### Adjusting pressure to set the density of NiAg5Sn2 (Pmm2)

For NiAg5Sn2 (Pmm2), the pressure giving a density of 11.292 g/cm³, within 0.040 g/cm³, was sought. The runs used LDA in VASP 6.6.1. Runs were available for 0, 3, 6, 9 and 12 GPa, and only for these.

Starting at 0 GPa, the calculation returned 10.432 g/cm³. It is known that pressure raises the density. With the value too low, 3 GPa was chosen next and gave 10.675 g/cm³. Taking a straight line through the previous two runs, the target lay at about 10.6 GPa. 12 GPa was the nearest setting available and gave 11.275 g/cm³. Since this met the target within the tolerance, the search was complete after three runs.

The runs described above are listed below in the order in which they were carried out.

```
pressure (GPa)	density (g/cm³)
0	10.432
3	10.675
12	11.275
```